### Finding the biaxial strain in the (110) plane that gives LiCl (rock salt) a chosen band gap

Our question: at what biaxial strain in the (110) plane does the band gap of LiCl (rock salt) reach 5.98 eV, within 0.03 eV? We answer it with PBEsol calculations in VASP 6.6.1. Our choice is limited to 0, +1.5, +3 and +4.5 %. Any other setting is outside what we can compute.

Our starting point is 0 %. There the value is 6.37 eV. We started at the extreme setting. The value was too high. So we can only move in one direction, and +1.5 % comes next. It gives 6.17 eV. A linear estimate from the last two runs puts the target near +2.9 %. We take the closest setting we have, +3 %. The result is 5.97 eV. This is close enough to the target of 5.98 eV. We stop here.

The runs above are summarised below. Read the table from top to bottom to follow the order of work.

\begin{tabular}{lr}
\hline
strain (\%) & band gap (eV) \\
\hline
0 & 6.37 \\
1.5 & 6.17 \\
3 & 5.97 \\
\hline
\end{tabular}